Crystals that contain tantalum: search by density

The goal is to find, among 9 crystals that contain tantalum, one with a density of 9.50 g/cm³ ± 0.20 g/cm³. Each candidate is calculated with PBE in Quantum ESPRESSO 7.5. Known values of the mean atomic mass for the candidates:

```
candidate          mean atomic mass (u)
TaSiGe (F222)                        94
TaNbC (P3m1)                         95
TaNbVC3 (I4mm)                       60
Ba2LaTaO6 (R-3)                      69
ScTaPd2Ge2 (R3m)                     97
TaMoN2 (P-3m1)                       76
TaCo2Ir (P4/mmm)                    123
TaNbRhRu5 (Pmm2)                    110
TaAl2Ru3 (P4/mmm)                    90
```

Previous results for crystals that contain tantalum show mean atomic mass and density rising together in most cases, with a higher mean atomic mass usually paired with a higher density. This guides the selection. We start with TaNbC. Its density comes out as 11.26 g/cm³. The result is above the target. We move to a lower mean atomic mass and try TaMoN2 (76 u), which gives 12.09 g/cm³. This runs against the rule of thumb. The result for TaMoN2 lies further from the target, so the mean atomic mass does not tell the whole story. Since the value is too high, we choose TaNbVC3, whose mean atomic mass is lower at 60 u. The result is 9.40 g/cm³. It is the crystal that was looked for, found after three runs.